At which biaxial strain in the (001) plane does the mean nearest-neighbour distance of NaYBi (I4/mmm) reach 3.143 Å, within 0.003 Å? We answer this with a series of revPBE calculations in SIESTA. Because the runs could be performed only at -4.5, -3, -1.5 and 0 %, the search for the wanted value is restricted to these settings.

At -4.5 %, the initial run gives 3.118 Å. The value so far was too low. Because stretching a crystal usually moves its atoms apart, the next run used -1.5 %, which gave 3.179 Å. Drawing a straight line through the last two results places the target near -3.3 %. The run at -3 %, the nearest possible setting, gives 3.145 Å. The value is therefore acceptable, and the search concludes after three runs in total.